Setting the band gap of GaInS3 (C2/m) by adjusting the biaxial strain in the (001) plane

Problem: find the biaxial strain in the (001) plane for which the band gap of GaInS3 (C2/m) is 1.92 eV, within 0.01 eV. Method: calculations with GLLB-SC, carried out in GPAW. The geometry of each crystal was taken from a previous relaxation with r2SCAN. Calculations can only be carried out at the following settings: -0.5, 0, +0.5 and +1 %.

At +1 %, the first calculation gives 1.85 eV. Next comes 0 %, which gives 1.98 eV. It is chosen because the first run, made at the extreme setting, gave a value that was too low, so only settings on the opposite side are left to try. The linear estimate from the last two runs is about +0.46 %. The closest setting we can use is +0.5 %, and there the result is 1.92 eV. Since this value lies within the tolerance, no further run is needed.